The aim is the biaxial strain in the (0001) plane at which TiS2 (CdI2 type) has a strain normal to the plane of 0.667 %, within 0.100 %. Runs with LDA in SIESTA are used to find it. Runs are available only at -3, -1.5, +1.5 and +3 %.

The run at +3 % comes first and gives -1.252 %. So far the value was too low. The next setting, +1.5 %, lies on the side indicated by the fact that a crystal that is stretched in a plane usually gets thinner across it. Its result was -0.637 %. A linear estimate from the last two results puts the target near -1.7 %. The closest setting is -1.5 %, which gives 0.647 %. This meets the target of 0.667 % within the tolerance, and the search stops after three runs.

Below, each run appears in the order in which it was made.

```
strain (%)  normal strain (%)
3                      -1.252
1.5                    -0.637
-1.5                    0.647
```